The aim was to find the biaxial strain in its plane for which InSe (single layer) has an effective hole mass of 3.93 mₑ, to a tolerance of 0.07 mₑ. Calculations were carried out with LDA in PySCF. The structures were not relaxed in this step but had already been optimised with PBE. Runs are available at -1.5, -0.75, 0, +0.75 and +1.5 % and at no other settings.

An initial calculation at 0 % returned 3.73 mₑ.

With the value too low and only one run available, the direction was uncertain, so a second calculation was carried out at +0.75 %. It gave 3.14 mₑ.

Since the change was in the wrong direction, the next run was placed on the other side, at -1.5 %, which yielded 4.86 mₑ.

Since the target falls between the values obtained at -1.5 % and 0 %, we chose -0.75 %, which lies between them, and obtained 3.91 mₑ.

With this value inside the tolerance, the search was concluded.

All of the runs discussed so far are collected in the following table, in the sequence in which they were performed.

| strain (%) | hole mass (mₑ) |
|---|---|
| 0 | 3.73 |
| 0.75 | 3.14 |
| -1.5 | 4.86 |
| -0.75 | 3.91 |